Problem: find a crystal among 9 films that contain antimony with a band gap of 1.581 eV, within 0.060 eV. Method: calculate the band gap with PBE in Quantum ESPRESSO, candidate by candidate. The mean nearest-neighbour distance of the candidates, from earlier calculations, is as follows.

```
candidate       crystal structure                    film  mean nearest-neighbour distance (Å)
In2SbAs(11-20)               P3m1                   4.5 Å                               2.6768
CdSiSbN(11-20)               P3m1                   3.9 Å                               1.9993
PbSb2O6(11-20)              P-31m                   5.4 Å                               1.9913
Sr4Sb2O(100)               I4/mmm                   5.0 Å                               2.8176
CuAuSb(100)                     –  8 Å, Au at the surface                               2.6599
PtSb2(001)                   Pa-3                   9.8 Å                               2.6515
In3Sb2P(11-20)               P3m1                   4.5 Å                               2.6777
LaPd2Sb2(100)              P4/nmm                   9.4 Å                               2.7580
La2Sb(100)                 I4/mmm                   7.0 Å                               3.3104
```

For films that contain antimony, earlier results show that mean nearest-neighbour distance and band gap mostly move in opposite directions: a larger mean nearest-neighbour distance usually means a smaller band gap. The choice follows from this. We begin with La2Sb(100). Its band gap comes out as 0.000 eV. The result is below the target. We therefore turn to a crystal with a smaller mean nearest-neighbour distance, namely PtSb2(001) (2.6515 Å), and obtain 0.000 eV. The value falls short of the target, which points to a crystal with a smaller mean nearest-neighbour distance. PbSb2O6(11-20) has 1.9913 Å, and its calculation gives 2.531 eV. This is too high, so the next candidate should have a larger mean nearest-neighbour distance: CdSiSbN(11-20), with 1.9993 Å. It gives 1.622 eV. So CdSiSbN(11-20) is the crystal we were looking for. Its value of 1.622 eV meets the target after four runs.